We want to find the share of Si replaced by Ti at which SiO2 (P3_221) has a refractive index of 1.779, to within 0.020. The calculations use PBEsol in VASP. Keep in mind that the runs are limited to 0, 33.3, 66.7 and 100 %.

A first run at 0 % comes out at 1.575.

We started at the edge of the range and landed too low. From here the search can only go one way, so we try 66.7 %. This gives 1.792.

This is within the tolerance, and no further runs are needed.